### ZnSO4 (F-43m): adjusting pressure to reach a set change in volume per atom

This search aimed to find the pressure that brings the change in volume per atom of ZnSO4 (F-43m) to -3.7 %, within 0.2 %. All runs used vdW-DF-cx in Quantum ESPRESSO. Only the settings 1.5, 3, 4.5 and 6 GPa were available for the runs.

We started at 4.5 GPa, which gave -5.1 %. The value was below the target. Since the direction was not yet known, we tried 1.5 GPa next and got -1.9 %. Drawing a straight line through the last two results put the target near 3.2 GPa. The closest setting we could use was 3 GPa. It gave -3.6 %. It lay within the tolerance, and the search stopped there.